The aim is to determine at which biaxial strain in the (001) plane the minimum direct gap of AlP (zinc blende) reaches 3.30 eV, within 0.02 eV. This is addressed with calculations at the PBE level in Elk 10.4.9. All calculations used structures that had previously been relaxed with PBEsol. Calculations are available only at -2, -1, 0, +1 and +2 %.

The first run, at 0 %, gives 3.26 eV.

Since the result falls short of the target and the direction of the dependence is not yet known, a further run follows at −1 %. The result there is 3.31 eV. This is within the tolerance of the target, and the search ends here.